The search covers 14 point defects in crystals that contain silicon. Target: a maximum gap near the Fermi level of 3.851 eV, tolerance 0.200 eV. Each candidate is calculated separately with HSE06 in the unnamed code.

Known changes in volume per atom of the candidates, from earlier calculations, are as follows.

```
candidate    crystal structure                      defect  change in volume (%)
MgSiN2                  Pna2_1  Se-doped, cell of 32 atoms                  5.41
CaSiO3        cubic perovskite   S-doped, cell of 40 atoms                  4.63
ZnCu2SiSe4              Pmn2_1                    12.5% Cd                  0.74
Si2N2O                  Cmc2_1  Au-doped, cell of 40 atoms                  1.27
Ca2SiO4                 I4/mmm                    2.78% Se                  4.72
CdCu2SiS4               Pmn2_1  Sb-doped, cell of 32 atoms                  3.32
In2Si2O7                  C2/m  Sb-doped, cell of 55 atoms                  0.75
HfSiO4                I4_1/amd  Ba-doped, cell of 48 atoms                  3.98
SiO2                  P4_12_12                     12.5% C                  8.42
Ag2HgSiS4                I-42m  Ga-doped, cell of 32 atoms                 -0.47
CuAgHgSiSe4                I-4  Bi-doped, cell of 32 atoms                  1.96
SiS2                     I-42d  Bi-doped, cell of 48 atoms                  3.06
BaSi2                     Pnma  Mg-doped, cell of 24 atoms                  0.61
Si                        Cmcm  Fe-doped, cell of 36 atoms                 -0.58
```

Among point defects in crystals that contain silicon, change in volume per atom and maximum gap near the Fermi level mostly rise together in earlier results: a larger change in volume per atom goes with a larger maximum gap near the Fermi level. The search uses this.

First run: Se-doped MgSiN2, giving 3.149 eV.

To raise the value, a crystal with a larger change in volume per atom is taken: SiO2 with 12.5% C, at 8.42 %. Its result is 3.756 eV.

This crystal is the one sought. The search is complete.